**Films that contain oxygen screened for a given electron affinity**

It is to be determined which of 11 films that contain oxygen reaches an electron affinity of 4.58 eV, with a tolerance of 0.10 eV. The calculations are run one candidate at a time in Quantum ESPRESSO, with LDA. The band gap of each candidate, known from earlier calculations, is listed in the table below.

| candidate | crystal structure | film | band gap (eV) |
|---|---|---|---|
| MgSiO3(10-11) | R-3 | 15.6 Å | 3.5 |
| GaCuO2(10-10) | P6_3/mmc | 12.7 Å | 0.9 |
| CaMoO4(001) | I4_1/a | 8.3 Å | 3.4 |
| AlGaO3(100) | C2/m | 17.3 Å | 3.3 |
| Ga2O3(100) | C2/m | 17.7 Å | 2.4 |
| Mg3ZnO4(11-20) | P3m1 | 6.4 Å | 2.4 |
| GaInO3(0001) | R-3 | 18.6 Å | 1.9 |
| La2AlGaO6(11-20) | R-3 | 10.8 Å | 3.3 |
| HfO2(100) | P4_2/nmc | 19.5 Å | 3.7 |
| LaTaO4(001) | P2_1/c | 11.4 Å | 3.8 |
| LiGaO2(11-20) | R-3m | 8.7 Å | 2.7 |

Previous calculations on films that contain oxygen mostly show a smaller electron affinity for those with a larger band gap. The search was guided accordingly. For CaMoO4(001), the first candidate, an electron affinity of 4.30 eV is calculated. With the result below the target, La2AlGaO6(11-20) is calculated next, as its band gap of 3.3 eV is smaller. This yields 3.22 eV. Against the rule of thumb, La2AlGaO6(11-20) led further from the target, which shows that more than the band gap matters. The search is continued nonetheless. With the result below the target, GaInO3(0001) is calculated next, as its band gap of 1.9 eV is smaller. This yields 4.60 eV. Since the result lies within the tolerance of the target, the search among the crystals is ended here, after three runs.